Matching a wanted Debye temperature among crystals of space group Amm2 that contain germanium

The task: find among 12 crystals of space group Amm2 that contain germanium one whose Debye temperature is 331.81 K, within 10.00 K. I worked through the candidates one at a time with SevenNet-0 in SevenNet 0.13.0. The table gives the mean atomic mass of each candidate, which I knew beforehand:

| candidate | mean atomic mass (u) |
|---|---|
| MgZnGe4O10 | 33.76 |
| La2SiGe | 94.63 |
| MgGeSnO5 | 36.95 |
| W2Si3Ge | 87.43 |
| SrCa5GeSnO2 | 51.13 |
| MnNi2Pd3Ge3 | 78.83 |
| Ti3CoPd2Ge3 | 70.36 |
| Ti3Co2PdGe3 | 65.09 |
| NbW4MoSi8Ge4 | 79.97 |
| Li8GePbO8 | 25.74 |
| Sr5CaGeSnO2 | 70.15 |
| MnCu4HgGe2Te8 | 104.74 |

Among crystals of space group Amm2 that contain germanium, earlier results suggest that a higher mean atomic mass mostly goes with a lower Debye temperature. That gave me a way to choose. The first candidate is MnCu4HgGe2Te8, and its Debye temperature comes out as 150.90 K. The value is too low, so the next candidate has a lower mean atomic mass: Ti3Co2PdGe3, at 65.09 u, giving 316.15 K. That is too low, so next comes a crystal with a lower mean atomic mass: MgGeSnO5, with 36.95 u. It gives 503.40 K. Since the value is too high, I chose SrCa5GeSnO2, with a mean atomic mass of 51.13 u, which is higher. The result is 332.57 K. This is the crystal I was looking for, and the search ends after four runs.